Looking for the biaxial strain in the (0001) plane that gives K3S2O (P3) a strain normal to the plane of 0.650 % (within 0.100 %). Using PBE in VASP. We can compute at -1.6, -0.8, +0.8 and +1.6 % and at no other settings.

At +1.6 % the value is -1.123 %. So far the value is too low. We know that a crystal that is stretched in a plane usually gets thinner across it. That points to +0.8 %, which gives -0.577 %.

From a straight line through the last two results: about -1.00 %. Nearest setting, -0.8 %, gives 0.613 %. The result is within the tolerance. The search is finished after three runs.